We want to find the share of O replaced by N at which the lattice parameter a of VO (rock salt) reaches 4.1299 Å, within 0.0030 Å. To answer this, we run calculations with PET-MAD-S 1.6 in UPET 0.3.1. The calculations are possible at 0, 50, 75 and 100 % and at no other setting.

We start at 0 % and obtain 4.1638 Å. I start at one end of the range, and the result is too high. This leaves settings on one side only. With 50 %, the value becomes 4.1278 Å. The search stops here, with two runs in total, because this value matches 4.1299 Å closely enough. If we interpolate between the runs, we find that exactly 4.1299 Å lies at about 47.1 %.